The task is to find the biaxial strain in the (110) plane at which ZrCo2Si2 (I4/mmm) has a mean nearest-neighbour distance of 2.3608 Å, within 0.0020 Å. The calculations use PBE in the unnamed plane-wave code. The available settings are limited to -3, -2, -1 and 0 %.

The search starts at 0 %. The result is 2.3744 Å. So far the value is too high. It is known that stretching a crystal usually moves its atoms apart. This points to -1 % as the next setting. The result is 2.3606 Å. This matches the target of 2.3608 Å within the tolerance. The search stops here. An exact value of 2.3608 Å would lie at about -0.99 %, by interpolation between the runs.